The task is to find the share of Hg replaced by Zn at which HgTe (zinc blende) has a Debye temperature of 199 K, to within 3 K. The Debye temperature is calculated with Stillinger-Weber in LAMMPS. Keep in mind that the crystal can be computed at 0, 25, 50, 75 and 100 % only.

The first run, at 0 %, gives 138 K.

Next comes 25 %, which gives 152 K. It is chosen because the first run, made at the extreme setting, gave a value that was too low, so only settings on the opposite side are left to try.

The result improved without reaching the target. Continuing in the same direction to 50 % yields 164 K.

We are moving the right way but have not arrived yet, so we continue to 75 %. The result is 190 K.

Since the last step helped but fell short, the next run goes further, to 100 %, and gives 206 K.

The settings 75 % and 100 % are neighbours, and the target of 199 K lies between their results, but neither result is within the tolerance. The closer of the two is 100 %, with 206 K. A straight line between the two results reaches the target at about 89 %.